Calculations with PBE, performed in VASP, are used to determine the biaxial strain in the (001) plane at which the density of Be5Al4Fe2 (C2/m) equals 3.661 g/cm³ to within 0.010 g/cm³. Within this study, a crystal can be evaluated at -3.6, -2.4, -1.2 and 0 % only.

Starting at 0 %, one obtains 3.529 g/cm³. So far the value is too low. It is known that stretching a crystal usually lowers its density. The search therefore moves to −2.4 %, and the result is 3.662 g/cm³. The target is reached at −2.4 %, where the calculated value is 3.662 g/cm³. An interpolation between runs places the exact value of 3.661 g/cm³ at approximately −2.38 %.